Searching among crystals of three elements for a given maximum zone-centre phonon frequency without LO shift

Which of 14 crystals of three elements reaches a maximum zone-centre phonon frequency without LO shift of 372 cm⁻¹, within 30 cm⁻¹, is settled by calculation. With SevenNet-l3i5 in SevenNet, the candidates are treated one at a time.

Previous calculations provide the mean nearest-neighbour distance for all candidates. They are shown in the table that follows.

```
candidate	structure	mean nearest-neighbour distance (Å)
Pb4Sb2O	I4/mmm	2.84
HfVF6	Fm-3m	2.02
MnCoB2	Pmn2_1	1.97
HfSi5N8	Pm	1.76
KBiO2	P6_3/mmc	2.44
CaPd2Si2	I4/mmm	2.59
TiWC	P3m1	2.11
SrSiB12	P4/mmm	1.87
FeCoNi2	Pmmm	2.45
CoNi2Ru	F-43m	2.47
ZnIn2S4	I-4	2.41
Pb7Se2S5	C2/m	3.01
PdIrSi2	P2_1/m	2.43
La3TiO6	P3m1	2.29
```

For crystals of three elements, previous results indicate that the mean nearest-neighbour distance and the maximum zone-centre phonon frequency without LO shift tend to move in opposite directions, those with a larger mean nearest-neighbour distance mostly having a lower maximum zone-centre phonon frequency without LO shift. We use this to pick candidates.

1. The search starts with Pb7Se2S5. Its maximum zone-centre phonon frequency without LO shift is 208 cm⁻¹.
2. The value falls short, so we pick Pb4Sb2O, whose mean nearest-neighbour distance is smaller at 2.84 Å. It yields 185 cm⁻¹.
3. Against expectation, Pb4Sb2O ends up further from the target. The mean nearest-neighbour distance is a guide, not a law, and the search continues. Since the value is too low, the next candidate is CaPd2Si2, with a smaller mean nearest-neighbour distance of 2.59 Å. Its result is 378 cm⁻¹.

This crystal is therefore the one we were looking for.